For InTe2 (P-3m1), the mean nearest-neighbour distance depends on the biaxial strain in the (001) plane. Using PBE in VASP, we search for the biaxial strain in the (001) plane that gives 3.023 Å, within 0.002 Å. Consider only -2, -1, 0, +1 and +2 %, since runs at any other setting are not possible here.

At +1 %, the calculation yields 3.044 Å. The current result is too high. It is known that stretching a crystal usually moves its atoms apart. The search therefore moves to -1 %, which gives 3.022 Å. The tolerance is satisfied, and the search is complete.